The task is to find the strain along [001] under uniaxial stress at which Al2InSb3 (Cm) has a band gap of 0.78 eV. A deviation of 0.02 eV is allowed. Each run is a calculation with r2SCAN+D3(BJ)-ATM, done in the unnamed plane-wave code. A calculation is possible at 0, +1.5, +3 and +4.5 %, but at no other setting.

Start with 0 %. The calculation returns 1.19 eV. Since the first run sits at the end of the range and gives a value that is too high, only one direction is open. We try +3 %. This gives 0.93 eV. Fit a straight line to the last two points. The target falls at about +4.7 %. So the next run is at +4.5 %. It gives 0.77 eV. That is within the tolerance, and no further run is needed.